The aim is to find the biaxial strain in the (001) plane at which the mean nearest-neighbour distance of Si7Ge (P-43m) reaches 2.3685 Å, within 0.0010 Å. Calculations with PBE in CP2K 2026.2 are used to answer this. Calculations are available only at the settings -2.25, -1.5, -0.75 and 0 %.

The initial run is made at 0 % and gives 2.3761 Å. At this stage the value was too high. It is known that stretching a crystal usually moves its atoms apart. The search therefore turned to -1.5 %, and the result was 2.3610 Å. A straight line through the last two runs reaches the target at about -0.75 %. The nearest available setting is -0.75 %, which gives 2.3685 Å. This meets the target of 2.3685 Å within the tolerance, and the search concludes after three runs.